Search among crystals that contain calcium for a crystal with a set minimum direct gap

It is to be found which of 11 crystals that contain calcium reaches a minimum direct gap of 0.53 eV to within 0.10 eV. For this, LDA calculations in VASP 6.6.1 are run on one candidate at a time. The crystal structures had been relaxed with r2SCAN before these calculations were made.

The table below lists the known mean atomic mass of each candidate.

| candidate | structure | mean atomic mass (u) |
|---|---|---|
| CaMg2ZnCd2S6 | Cm | 47.60 |
| CaGaAsO | P6_3mc | 50.18 |
| CaMgC4 | Cmmm | 18.74 |
| CaGeO3 | R-3 | 32.14 |
| BaSrCa2Sb2O | I4mm | 80.66 |
| Ca2SiO4 | P-3m1 | 24.61 |
| CaTi2PbO6 | Pmm2 | 43.90 |
| Ca2ZrSnO6 | I4/m | 38.61 |
| BaCaTi2O6 | Amm2 | 36.91 |
| Ca2SiO4 | I4/mmm | 24.61 |
| CaZnF4 | I4_1/a | 30.24 |

Among crystals that contain calcium, a higher mean atomic mass has mostly been found together with a smaller minimum direct gap in earlier results. The choice of the next candidate is guided by this. A first calculation was made for CaMgC4, giving 2.60 eV. The last result lies above the target, which points to a crystal with a higher mean atomic mass. CaTi2PbO6, at 43.90 u, produces 2.71 eV. Contrary to the rule of thumb, CaTi2PbO6 gave a value further from the target, which shows that the mean atomic mass does not decide the matter alone. The search was then continued. Since the result was too high, BaSrCa2Sb2O was chosen next for its higher mean atomic mass of 80.66 u. A value of 0.57 eV was obtained. The target of 0.53 eV is met by this crystal, so the search is ended here.